Using WC calculations in GPAW 26.7.0, one crystal at a time, we look among 12 crystals that contain boron for a minimum direct gap of 1.361 eV, within 0.200 eV. The crystal structures used here had been relaxed beforehand with another method, r2SCAN. The table below gives the mean atomic mass of each candidate, which is known in advance.

| candidate | structure | mean atomic mass (u) |
|---|---|---|
| AlB2N3 | Imm2 | 15.10 |
| B2PN | Pmn2_1 | 16.65 |
| GaBAsP | Pmm2 | 46.61 |
| Sr2HgB2O6 | R-3m | 44.86 |
| BAs | wurtzite | 42.87 |
| Ba2ZnB2O6 | R-3m | 41.60 |
| Ba2MgB2O6 | R-3m | 37.87 |
| CuBO2 | P2_1/c | 26.59 |
| LuScB2S6 | R-3 | 43.39 |
| GaB2Sb2As | Imm2 | 68.30 |
| NaBO2 | P2_1/c | 16.45 |
| GaB2SbP2 | P3m1 | 45.84 |

For crystals that contain boron, earlier results indicate that mean atomic mass and minimum direct gap mostly run against each other. A higher mean atomic mass tends to mean a smaller value of minimum direct gap, and we let this steer the search. First we calculate AlB2N3 and obtain a minimum direct gap of 3.252 eV. Since the result is too high, we choose Ba2MgB2O6, whose mean atomic mass of 37.87 u is higher. The calculation gives 4.724 eV. Contrary to our rule of thumb, Ba2MgB2O6 takes us further from the target. Clearly the mean atomic mass does not decide everything, and the search goes on. We are above the target and therefore move to a higher mean atomic mass. For GaBAsP, at 46.61 u, we find 0.350 eV. From a linear estimate through the last two results, the target should lie at a mean atomic mass near 44.59 u. Of the candidates still open, Sr2HgB2O6 at 44.86 u is nearest. It gives 1.445 eV. We have therefore found the crystal we were looking for, after four runs in total.